Which of 14 crystals that contain phosphorus has an effective electron mass of 0.27 mₑ, within 0.02 mₑ? The effective electron mass is calculated for one candidate at a time with PBEsol in VASP 6.6.1.

Earlier calculations give the minimum direct gap of each candidate:

| candidate | minimum direct gap (eV) |
|---|---|
| Ta2BiPSe4O4 (Cm) | 1.473 |
| GaB4P5 (Cm) | 0.505 |
| Ga4SbAsP2 (Pmm2) | 0.358 |
| Mg2P2O7 (C2/m) | 5.593 |
| AlPO4 (P3_121) | 5.737 |
| BaLiGaP2 (I-4m2) | 0.402 |
| Ga2In3P5 (I-4m2) | 0.860 |
| Al6AsP5 (C222) | 1.396 |
| Al4SbAs2P (P-42m) | 0.513 |
| K4ZnP2 (R-3m) | 1.067 |
| Al4GaB3P8 (Cm) | 0.757 |
| Ga5SbAs2P2 (Cm) | 0.492 |
| Al2InAs2P (Cm) | 1.258 |
| AlBP2 (R3m) | 1.456 |

Earlier results for crystals that contain phosphorus show that those with a larger minimum direct gap mostly have a larger effective electron mass. This guides the choice.

1. Al6AsP5 is calculated first and gives 0.31 mₑ.
2. The last result is above the target, so Ga2In3P5 follows, whose minimum direct gap of 0.860 eV is smaller. It yields 0.07 mₑ.
3. A straight line through the last two results puts the target at a minimum direct gap of about 1.307 eV. Of the remaining candidates, Al2InAs2P comes nearest (1.258 eV) and gives 0.33 mₑ.
4. A straight line through the two latest results reaches the target at a minimum direct gap near 1.166 eV. K4ZnP2 has the closest minimum direct gap of the remaining crystals, 1.067 eV, and yields 0.27 mₑ.

With this result, the crystal fits the target of 0.27 mₑ, and no further candidates are needed. The search took four runs.